# Finding the strain along [100] under uniaxial stress that gives ZrMoSi3Ge (Amm2) a chosen mean nearest-neighbour distance

For ZrMoSi3Ge (Amm2), which strain along [100] under uniaxial stress gives a mean nearest-neighbour distance of 2.692 Å? Within 0.002 Å is close enough. Calculations with PBEsol in VASP 6.6.1 will tell. The available settings are -2.25, -1.5, -0.75 and 0 %. No others can be run.

To begin, we take -0.75 %. This yields 2.679 Å. The current value is too low. It is known that stretching a crystal usually moves its atoms apart. This points towards 0 %, which gives 2.692 Å. That is close enough to 2.692 Å. The search stops after two runs.